This part asks at which thickness of a film with (11-20) faces the surface energy of BP (wurtzite) comes to 1.594 J/m², with a tolerance of 0.002 J/m². To answer this, calculations were run with PBE in VASP 6.6.1. No settings other than 4.8, 8, 11.2 and 14.4 Å can be used in the calculations.

At 11.2 Å, the first calculation gives 1.600 J/m².

The result lies above the target, but with only one run it is not clear which way to move. A second run at 14.4 Å gives 1.595 J/m². This meets the target of 1.594 J/m² within the tolerance, and the search ends.